Calculations with SCAN in VASP 6.6.1 determine at which pressure the volume per atom of Sn (bcc) reaches 26.643 Å³, to within 0.090 Å³. No setting other than 0, 1.5, 3 and 4.5 GPa can be run.

The search starts at 3 GPa, which gives 25.285 Å³. The value so far is too low. Since pressure lowers the volume per atom, the next run uses 1.5 GPa, which gives 25.896 Å³.

Drawing a straight line through the last two points puts the target near -0.3 GPa. At 0 GPa, the nearest available setting, the value is 26.611 Å³. The value falls within the tolerance, and no further runs are needed.